The aim is to find, among 12 crystals that contain germanium, a crystal whose effective electron mass is within 0.020 mₑ of 0.340 mₑ. Each candidate is calculated in turn with PBE in VASP. All crystal structures were relaxed beforehand with PBEsol.

Values of minimum direct gap for all candidates, taken from earlier calculations, are as follows.

```
candidate          minimum direct gap (eV)
K2GeAs2 (Ibam)                        0.94
MgGeO3 (C2/m)                         2.80
NbGe2SbO6 (Amm2)                      1.80
Si3GeO8 (P3)                          4.76
SiGe3O8 (C2)                          3.80
Si3Ge7 (R3m)                          0.36
Si2Ge3SnN8 (Imm2)                     2.21
GeSnO4 (Cmmm)                         1.00
HfSi2GeO8 (C2)                        4.42
GeSn2N4 (Pm)                          0.52
HfGeO4 (I-4m2)                        3.33
MgZnGe2O6 (R3)                        3.10
```

Since earlier results for crystals that contain germanium show that a larger minimum direct gap mostly goes with a larger effective electron mass, the choice follows this trend. We start with HfGeO4, whose effective electron mass comes out as 0.510 mₑ. The value exceeds the target, so Si2Ge3SnN8, with a smaller minimum direct gap of 2.21 eV, comes next and gives 0.245 mₑ. Linearly, the last two results point to a minimum direct gap of about 2.61 eV. Among the remaining candidates, MgGeO3 (2.80 eV) is closest. It gives 0.344 mₑ. It is thus the crystal sought, identified after three runs.